The goal here is to find the biaxial strain in the (0001) plane at which Ga4TeSe3 (P3m1) has a band gap of 1.338 eV, within 0.020 eV. We answer this with G0W0@PBE, using VASP. For the structure relaxation, PBE+D3(BJ) was used, which is not the method behind the values shown here. Keep in mind that the settings are fixed in advance. Only -0.5, 0, +0.5 and +1 % can be used.

As a starting point, we take 0 %. The result is 1.199 eV.

The result lies too low. One point alone does not show the trend, so we add a run at +1 %, which yields 0.875 eV.

From the last two runs, a linear estimate gives about -0.43 %. The run at -0.5 %, the nearest setting available, yields 1.340 eV.

That is close enough to 1.338 eV, and no further runs are needed.